**Search over biaxial strain in the (001) plane for a chosen density of Hf2Ti2NbC5 (Imm2)**

Which biaxial strain in the (001) plane brings the density of Hf2Ti2NbC5 (Imm2) to 8.961 g/cm³, give or take 0.020 g/cm³? The answer comes from PBEsol calculations in VASP. No values are stored for settings other than -1, 0, +1 and +2 %.

Starting at 0 % gives a value of 9.087 g/cm³. The value so far is too high. Since stretching a crystal usually lowers its density, the next run uses +1 %, which gives 8.953 g/cm³. That result is close enough to 8.961 g/cm³, and the search stops after two runs. By interpolation, the setting for exactly 8.961 g/cm³ is about +0.94 %.